**Finding the strain along [100] under uniaxial stress that gives SiS2 (I-42d) the wanted minimum direct gap**

For SiS2 (I-42d), we search for the strain along [100] under uniaxial stress that gives a minimum direct gap of 3.112 eV, with a tolerance of 0.006 eV. The calculations use PBE in SIESTA. You can pick from -4.5, -3, -1.5 and 0 %, and no other settings are possible for the runs.

Our starting point is 0 %, with a result of 3.147 eV.
The first run used the setting at one end of the range, and its result was already too high. That leaves only the settings on one side, so the next run uses -3 %, which gives 3.070 eV.
Fitting a straight line to the last two points gives about -1.4 %. The closest setting we can use is -1.5 %, with a result of 3.109 eV.
That falls within the tolerance, so the search is finished.